The aim here is to find the biaxial strain in the (100) plane at which the volume per atom of Ce2ZrO6 (Immm) reaches 12.78 Å³, within 0.01 Å³. This is done with calculations using PBE in VASP 6.6.1. No settings other than 0, +0.5, +1 and +1.5 % can be used in the calculations.

At 0 %, the first calculation gives 12.76 Å³. At this stage the value is too low. Since stretching a crystal usually gives it more volume, the search moved to +0.5 %, and the calculation there gave 12.83 Å³. The search ends without a match. The results for 0 % and +0.5 % bracket the target of 12.78 Å³, but both are outside the tolerance, and there is no setting between them. The nearest result is 12.76 Å³, from 0 %. Drawing a straight line between the two results gives an estimate of about +0.14 % for the target.